We wish to determine the thickness of a film with (100) faces that brings the electron affinity of MgSiO3 (C2/m) to 3.239 eV, to within 0.008 eV. The calculations are made in Quantum ESPRESSO 7.5 with PBEsol. The calculations can be carried out only at the following settings: 5.2, 10.3, 15.5 and 20.7 Å.

Our starting point is 5.2 Å, which gives 3.423 eV. Since the first run sat at the edge of the available settings and its value was too high, the remaining settings all lie on one side. Of these, 15.5 Å is tried next and gives 3.259 eV. We are still short of the target, although the direction is right. We therefore proceed to 20.7 Å and find 3.240 eV. The result meets the target of 3.239 eV within the tolerance, and no further runs are needed.